Here we have 13 crystals of two elements, and we look for one with a band gap of 6.6 eV, within 0.2 eV. The band gap is calculated for one candidate at a time with HSE06 in the unnamed plane-wave code.

We already have the mean atomic mass for all candidates, as listed here:

```
candidate    structure  mean atomic mass (u)
LaN        zinc blende                 76.46
InI               Cmcm                120.86
KBr          CsCl type                 59.50
MgO          NiAs type                 20.15
BaTe       zinc blende                132.47
CdS        zinc blende                 72.23
CaSe         rock salt                 59.52
BaO          CsCl type                 76.66
LiF        zinc blende                 12.97
TlBr              Cmcm                142.14
ZrSe2        CdI2 type                 83.06
PbO             P4/nmm                111.60
NaI          rock salt                 74.95
```

Here is a helpful pattern from earlier results: among crystals of two elements, the band gap mostly falls as the mean atomic mass rises. So we let the mean atomic mass guide our choice. We begin with KBr, and the result is 5.1 eV. Too low. So we look for a lower mean atomic mass and choose MgO, at 20.15 u. Its result is 6.2 eV. To bring the value up, we go to a crystal with a lower mean atomic mass: LiF, at 12.97 u. This gives 10.0 eV. Here the search comes to an end without a hit. To see why, look at the range: based on what we have computed and the rule behind the search, the mean atomic mass should sit between 12.97 u and 20.15 u. Every candidate still left lies outside it. Of the crystals we did compute, MgO came closest, with 6.2 eV.